For HfGeSe4 (I4_1/a), the question was which strain along [100] under uniaxial stress would bring the volume per atom to 22.22 Å³, within 0.02 Å³. Runs with PBEsol in the unnamed plane-wave code were made to settle it. Runs could be carried out only at -1.2, 0, +1.2 and +2.4 %, so the search was restricted to these settings.

The first run, at 0 %, gave 22.27 Å³.
The result so far was too high. Since stretching a crystal usually gives it more volume, the next run used -1.2 %, which gave 22.18 Å³.
The runs for -1.2 % and 0 %, neighbours among the available settings, lay on either side of 22.22 Å³. Both were outside the tolerance, so no setting was found. The nearer result was 22.18 Å³ for -1.2 %. Along a straight line between the two results, the target would have been reached at about -0.7 %.